Find, with PET-OMAD-S+D3(BJ) in UPET 0.3.1, the biaxial strain in the (11-20) plane that gives In2O3 (R-3c) a volume per atom of 12.535 Å³ within 0.020 Å³. Only the settings -1.5, -0.75, 0, +0.75 and +1.5 % are available for runs.

Start at 0 %, which gives 12.572 Å³. Because stretching a crystal usually gives it more volume, a value that is too high calls for -1.5 %. Result: 12.368 Å³. The results at -1.5 % and 0 % bracket the target, so -0.75 % is tried next: 12.472 Å³. The target 12.535 Å³ lies between the results for -0.75 % and 0 %, but neither is within the tolerance. Closest is 0 %, with 12.572 Å³. A straight line between the two reaches the target at about -0.28 %.